Worked exercise: setting the band gap of Al2AsP (P-4m2) through the thickness of a film with (100) faces

We wanted to find the thickness of a film with (100) faces at which the band gap of Al2AsP (P-4m2) came to 0.90 eV, within 0.02 eV, and answered this with PBE calculations in Quantum ESPRESSO 7.5. Runs could be carried out only at 6, 9.9, 13.9 and 17.9 Å, so the search was restricted to these settings.

At 17.9 Å, the first calculation gave 1.00 eV. With the first run at the end of the available range and its result too high, every remaining candidate lay on one side. We took 9.9 Å next and obtained 0.84 eV. Since the results at 9.9 Å and 17.9 Å bracketed the target, we tried 13.9 Å, which lies between them, and obtained 0.90 eV. The result was close enough to 0.90 eV, within the tolerance, and the search stopped here.

The runs, in the order in which they were made, were as follows.

| thickness (Å) | band gap (eV) |
|---|---|
| 17.9 | 1.00 |
| 9.9 | 0.84 |
| 13.9 | 0.90 |